The task: among 15 crystals of space group P3m1, find one with a minimum optical phonon frequency of 70.8 cm⁻¹, give or take 3.0 cm⁻¹. Each candidate is calculated separately with PBE, using GPAW 26.7.0. We start from the bulk modulus of the candidates, which earlier calculations provide:

\begin{tabular}{lr}
\hline
candidate & bulk modulus (GPa) \\
\hline
Si5Sn & 74.6 \\
AlBN2 & 242.8 \\
ZnCd2SeS2 & 53.7 \\
Hg3TeSeS & 41.1 \\
Ge2SnTeSe2 & 33.4 \\
Si3GeSn2 & 59.8 \\
Na3Li3As2 & 26.9 \\
Al3Sb2As & 54.0 \\
Si4SnC5 & 188.4 \\
Ti3Pt3SiGe2 & 156.2 \\
ZnHgSe2 & 47.8 \\
Zn2CdHgS4 & 58.6 \\
MgZnBeTe3 & 42.9 \\
GaB2SbAs2 & 87.8 \\
BeCd2Te2Se & 43.5 \\
\hline
\end{tabular}

This trend holds for crystals of space group P3m1 in earlier results: a higher bulk modulus mostly comes with a higher minimum optical phonon frequency. It helps us decide which candidate to try. First up is Na3Li3As2, with a result of 50.9 cm⁻¹. This is too low, so a crystal with a higher bulk modulus is chosen next: MgZnBeTe3, with a bulk modulus of 42.9 GPa. It gives 37.3 cm⁻¹. This time the rule of thumb failed: MgZnBeTe3 took us further from the target. The bulk modulus alone does not decide the outcome. Being below the target, the result points to a higher bulk modulus. For Si5Sn (bulk modulus 74.6 GPa), the calculation gave 67.2 cm⁻¹. Drawing a straight line through the last two points, we expect the target near a bulk modulus of 78.4 GPa. The closest candidate left is GaB2SbAs2, at 87.8 GPa. Its result is 67.6 cm⁻¹. From the last two results, a straight line points to a bulk modulus of about 193.4 GPa. Among those left, Si4SnC5 is closest with 188.4 GPa. The calculation gives 102.3 cm⁻¹. Since the result exceeds the target, the next candidate has a lower bulk modulus. This is Ti3Pt3SiGe2 (156.2 GPa), which gives 69.0 cm⁻¹. This crystal fits the target, and the search is done.